Matching a wanted transverse speed of sound within crystals of four elements

This section looks for a transverse speed of sound of 2.658 km/s, within 0.100 km/s, among 16 crystals of four elements. We compute the transverse speed of sound of each candidate separately, with SevenNet-l3i5 in SevenNet. The following table lists the volume per atom of the candidates. All values come from earlier calculations.

| candidate | structure | volume per atom (Å³) |
|---|---|---|
| HfTiCr2N4 | P2/m | 9.53 |
| Ga4In2As3P3 | Cm | 24.02 |
| Y3GaInN5 | R3m | 13.42 |
| Pt2Ru2SiGe | R3m | 15.96 |
| AlGaIn2Sb4 | R3m | 33.40 |
| Ga2InAs2N | P3m1 | 21.08 |
| MgCdPb2As4 | I-4 | 30.51 |
| Sr2CaRu3O9 | P4/mmm | 12.47 |
| Nb7WCN5 | Amm2 | 12.22 |
| TiCr4CN4 | P3m1 | 8.60 |
| YAl2GaO6 | R3 | 10.38 |
| CsLiMoO4 | F-43m | 22.51 |
| HfTiVN3 | P-3m1 | 9.99 |
| HfTiW2Si4 | Pmm2 | 15.74 |
| NbWSiC | R3m | 13.64 |
| ScAl2GaO6 | R32 | 9.86 |

Among crystals of four elements, earlier results link a larger volume per atom to a lower transverse speed of sound in most cases. This guides the search.

First comes ScAl2GaO6. Its result is 4.657 km/s. Since the result is too high, Ga4In2As3P3 comes next. Its volume per atom of 24.02 Å³ is larger. The calculation gives 2.659 km/s. The crystal matches the target within the tolerance. The search ends.